At which share of In replaced by Ga does the formation energy of AlIn4As3P2 (Cm) come to -0.4588 eV/atom, within 0.0040 eV/atom? We answered this with r2SCAN calculations in VASP 6.6.1. Only 0, 25, 50, 75 and 100 % are available as settings for the runs.

We started at 0 %. This gives -0.4291 eV/atom. The first run, at one end of the range of settings, gave a value above the target. All remaining settings lay on one side of it. We therefore ran 50 % next, which gave -0.4593 eV/atom. This is within the tolerance, and the search ends.